### The electron affinity of SbAsTe2Se (single layer) as a function of biaxial strain in its plane

At which biaxial strain in its plane does SbAsTe2Se (single layer) reach an electron affinity of 5.138 eV, within 0.040 eV? We answer this with PBE calculations in GPAW. Any run has to use one of 0, +1.5, +3 and +6 %.

Starting at 0 %, the calculation yields 4.276 eV. Because the first run already sat at one end of the range and came out too low, the search can only move to one side. With +3 %, the result is 4.743 eV. From a straight line through the two latest results, the target should lie near +5.5 %. The closest setting, +6 %, gives 5.152 eV. This lies within the tolerance of the target, so the search ends after three runs.